## Selecting from crystals of space group Cmmm on the basis of net spin moment per atom

From a pool of 14 crystals of space group Cmmm, one candidate at a time is calculated with PBEsol in Quantum ESPRESSO 7.5, with the goal of finding a net spin moment per atom of 0.54 μB to within 0.07 μB. Earlier calculations provide the density of states near the Fermi level for every candidate, as summarised in the following table.

```
candidate    DOS within 0.2 eV of the Fermi level (states/eV per atom)
Fe2CoPt                                                           0.89
MnFe2Co                                                           1.25
MnFe2Ni2Pt3                                                       0.90
Fe2Ni2O                                                           0.68
Fe4Co2NiPt                                                        1.00
TaCrO4                                                            0.13
Mn3Zn4Au                                                          0.62
MnCuF4                                                            0.45
Mn2AlB2                                                           0.53
Mn3Zn4Ag                                                          0.65
Mn3Zn4Pt                                                          0.65
FePt3                                                             0.97
ZnCuF4                                                            0.45
Mn4AlGaB4                                                         0.56
```

Previous results for crystals of space group Cmmm reveal a positive correlation: those with a higher density of states near the Fermi level mostly exhibit a larger net spin moment per atom. This informs the order of evaluation.

1. We begin with MnCuF4, for which the net spin moment per atom is 0.67 μB.
2. As this exceeds the target, a crystal with a lower density of states near the Fermi level is chosen next: TaCrO4, with 0.13 states/eV per atom, which gives 0.50 μB.

This crystal thus satisfies the target, and the search ends after two runs in total.